### Sheets that contain bismuth: screening by electron affinity

Which of 12 sheets that contain bismuth has an electron affinity of 4.35 eV, within 0.06 eV? Candidates are calculated one at a time with PBEsol in SIESTA.

The table below collects the mean nearest-neighbour distance of each candidate, known from previous calculations.

| candidate | mean nearest-neighbour distance (Å) |
|---|---|
| Bi4TeS5 | 2.82 |
| BiBr3 | 2.89 |
| BiSbTe3 | 3.06 |
| GeBiSbTe2Se2 | 2.91 |
| Bi2S3 | 2.79 |
| GeBiSbTe3Se | 2.97 |
| Bi2Se3 | 2.91 |
| BiSb3Te2Se2S2 | 2.78 |
| BiSbI6 | 3.05 |
| BiIO | 2.70 |
| BiClO | 2.58 |
| BiI3 | 3.09 |

Guiding the choice: in earlier results for sheets that contain bismuth, those with a larger mean nearest-neighbour distance mostly had a smaller electron affinity.

The search starts with Bi2S3, whose electron affinity comes out at 5.48 eV. The result lies above the target, so the search moves to a larger mean nearest-neighbour distance. BiI3, at 3.09 Å, gives 3.93 eV. The two most recent results, joined by a straight line, point to a mean nearest-neighbour distance of roughly 3.01 Å. GeBiSbTe3Se, with 2.97 Å, is the nearest remaining candidate, and its calculation gave 4.34 eV. Found it. This crystal meets the tolerance after three runs.